Solution: picking one of the films with (11-20) faces with a set ionisation energy

Sought is a crystal among 12 films with (11-20) faces whose ionisation energy lies within 0.080 eV of 5.701 eV. Calculations use optB88-vdW in SIESTA 5.4.2, one candidate after another. The crystal structures were relaxed beforehand with another method, PBE.

Earlier calculations give the following values of band gap for the candidates.

| candidate | crystal structure | film | band gap (eV) |
|---|---|---|---|
| ZrSiC2(11-20) | P6_3mc | 8.3 Å | 1.0 |
| LiGaSe2(11-20) | R3m | 6.1 Å | 1.4 |
| AlCuO2(11-20) | P6_3/mmc | 7.2 Å | 1.6 |
| LiScS2(11-20) | R-3m | 7.4 Å | 2.0 |
| AlGa2SbAs2(11-20) | P3m1 | 6.3 Å | 0.4 |
| Sb(11-20) | R-3m | 6.6 Å | 0.4 |
| GaInAs2(11-20) | P3m1 | 6.3 Å | 0.9 |
| Cd2TeSe(11-20) | R3m | 4.5 Å | 2.1 |
| ZnSiN2(11-20) | R3m | 6.1 Å | 1.5 |
| SrZn2As2(11-20) | P-3m1 | 8.5 Å | 0.9 |
| Bi(11-20) | R-3m | 6.9 Å | 0.2 |
| Ga2SbAs(11-20) | R3m | 8.5 Å | 0.8 |

Since earlier results for films with (11-20) faces mostly pair a larger band gap with a higher ionisation energy, this trend directs the search.

The search begins with LiScS2(11-20), which gives 5.551 eV.

To bring the value up, Cd2TeSe(11-20) is taken next, since its band gap is larger (2.1 eV). The result is 5.657 eV.

Match found. The search is complete after two runs.